The question here is which of 10 crystals of three elements has a band gap of 3.619 eV, within 0.100 eV. The band gap is calculated with rSCAN in Quantum ESPRESSO 7.5, one candidate at a time. These calculations start from structures previously relaxed with PBEsol.

The following table gives the known mean atomic mass for every candidate.

```
candidate,structure,mean atomic mass (u)
Ti2CN,P4/mmm,30.44
Y2Hf2O7,Fd-3m,58.80
CdSO4,Cmcm,34.74
Cd3Cu2P10,R3m,51.60
Mn2FeNi,P4/mmm,56.10
LiTaO3,R-3c,47.18
LiNbO3,Pna2_1,29.57
Ni2CuPt,P3m1,94.00
AgNbO3,R3c,49.75
Zr6P5C,C2/m,59.52
```

The choice is guided by a trend seen in earlier results for crystals of three elements: a higher mean atomic mass mostly comes with a smaller band gap. The search opens with AgNbO3, whose band gap is 2.195 eV. The result is too low. Following the rule of thumb, we pick CdSO4, which has a lower mean atomic mass of 34.74 u, and obtain 3.518 eV. Following a straight line through the previous two results leads to a mean atomic mass of about 33.59 u, so the next candidate is Ti2CN, at 30.44 u. It gives 0.000 eV. The result for Ti2CN moved away from the target, against the rule of thumb, so the mean atomic mass is evidently not all that matters. Since the result is too low, we move to LiNbO3, whose mean atomic mass of 29.57 u is lower. Its result is 3.574 eV. This crystal is the one we were looking for, found after four runs.